Pressure as a handle on the mean nearest-neighbour distance of Ge6O (P-31m)

So, for Ge6O (P-31m), we're looking for the pressure where the mean nearest-neighbour distance comes out at 2.269 Å, within 0.005 Å. Each run is a PBEsol calculation in GPAW. Here the choice is fixed in advance: a run is possible at 0, 5, 10 and 20 GPa and at no other setting.

Starting with 0 GPa, the result is 2.297 Å.

Here is the reasoning. The value is too high, and pressure usually brings the atoms closer together. Following that, we pick 10 GPa and get 2.241 Å.

A linear estimate from the last two runs points to about 5.0 GPa. Taking the nearest available setting, 5 GPa, we get 2.267 Å.

So we are within the tolerance of the target and can stop here.

Putting it all together, this table has each run in sequence, first to last.

```
pressure (GPa)  mean nearest-neighbour distance (Å)
0                                             2.297
10                                            2.241
5                                             2.267
```